**Crystals that contain selenium screened for a given density**

The question was which of 12 crystals that contain selenium would give a density of 4.6 g/cm³, with a tolerance of 0.1 g/cm³. Candidates were calculated one after the other with r2SCAN in the unnamed plane-wave code.

The table below gives the mean atomic mass of every candidate, which was known beforehand.

```
candidate      structure  mean atomic mass (u)
Mg4Se3S            P-6m2                    46
Zn3CdSeS3           Amm2                    60
NaAsSe2             R-3m                    64
Zr4SeS7              R3m                    56
GaInSe3              R-3                    84
ZrSn3Se8            R-3m                    90
Be4Se3S5              P1                    36
SnSe2             C222_1                    92
Zn4Cd2TeSe2S3         Cm                    72
MgCuAgSiSe4          I-4                    67
GaInSe3             C2/m                    84
SnPbSe2           P4/mmm                   121
```

Earlier results for crystals that contain selenium showed that those with a higher mean atomic mass mostly had a higher density, and this guided the choice of candidates.

Be4Se3S5 was taken first, and its density came out at 3.1 g/cm³. With the result too low, we chose MgCuAgSiSe4, whose mean atomic mass of 67 u was higher. Its calculation gave 4.8 g/cm³. The last two results, joined by a straight line, suggested a mean atomic mass of about 63 u. The next run was therefore for NaAsSe2, at 64 u, and gave 4.6 g/cm³. That result matched 4.6 g/cm³ within the tolerance, so the search stopped after three runs.